We want the band gap of Al2O3 (R-3c) to come to 7.650 eV, within 0.020 eV, and ask which biaxial strain in the (11-20) plane achieves this. The answer comes from B1WC calculations in VASP. The crystal structures used here had been relaxed beforehand with r2SCAN. The choice is restricted to -0.75, 0, +0.75 and +1.5 %, since these are the only settings at which a run can be made.

Starting at 0 %, we find 7.809 eV. We are above the target, and one run cannot show the way. A second run, at +1.5 %, gives 7.476 eV.

The last two points, joined by a straight line, reach the target at about +0.72 %. At +0.75 %, the nearest setting, the result is 7.661 eV. That is close enough to the target of 7.650 eV, so we stop.